Searching crystals that contain iron for a crystal with a target net spin moment per atom

Among 9 crystals that contain iron, I searched for one whose net spin moment per atom is 1.442 μB to within 0.050 μB. Each candidate was calculated separately with LDA in VASP 6.6.1. Earlier calculations provide the density of states near the Fermi level for all candidates. I list them here.

```
candidate         DOS within 0.2 eV of the Fermi level (states/eV per atom)
ZrTa2Fe (P4/mmm)                                                      0.970
Fe3Ge (P6_3/mmc)                                                      1.384
FeRu (Cmmm)                                                           1.376
TiFeO3 (R3c)                                                          0.537
FeCuBC (Amm2)                                                         0.623
FeRh (Cmmm)                                                           1.393
Fe2Co3Ag3 (P4mm)                                                      0.790
FePt (CsCl type)                                                      1.524
BiFeO3 (R3c)                                                          0.712
```

For crystals that contain iron, earlier results show that a higher density of states near the Fermi level mostly goes with a larger net spin moment per atom, and I choose the next candidate on that basis.

My first calculation was for FeCuBC. It gave 0.000 μB. The result is below the target. Next came FePt, with a higher density of states near the Fermi level of 1.524 states/eV per atom, which gave 1.631 μB. By a linear estimate from the last two results, the target corresponds to a density of states near the Fermi level near 1.420 states/eV per atom. The closest candidate left is FeRh, at 1.393 states/eV per atom. It gave 1.470 μB. This crystal is the one I was looking for.